# Finding the biaxial strain in the (001) plane at which Na4Ag4Te2SeS (I4mm) reaches a given volume per atom

At which biaxial strain in the (001) plane does the volume per atom of Na4Ag4Te2SeS (I4mm) reach 22.5 Å³, within 0.1 Å³? Calculations with PET-OMat-S+D3(BJ) in UPET 0.3.1 answer this. The calculations are limited to 0, +1.2, +2.4 and +3.6 %.

The first run, at +3.6 %, gives 23.1 Å³. +2.4 % is run next, because the value is too high and stretching a crystal usually gives it more volume. It gives 22.8 Å³. From a straight line through the last two runs, the estimate is +1.2 %. The run at +1.2 %, nearest to it, gives 22.5 Å³. That matches 22.5 Å³ within tolerance, so the search stops here, after three runs.